Our question: at what pressure does the density of CaTe (rock salt) reach 5.222 g/cm³, within 0.030 g/cm³? We answer it with PBEsol+D3(BJ)+SOC calculations in VASP. Keep in mind that we cannot pick any setting we like. Runs exist for 0, 2, 4, 6 and 8 GPa and nothing else.

Run one, at 8 GPa, gives 5.359 g/cm³. So far the value is too high. Since pressure raises the density, the search moves to 6 GPa. That run gives 5.210 g/cm³. That is within the tolerance, so the search ends. An interpolation between runs puts exactly 5.222 g/cm³ at roughly 6.16 GPa.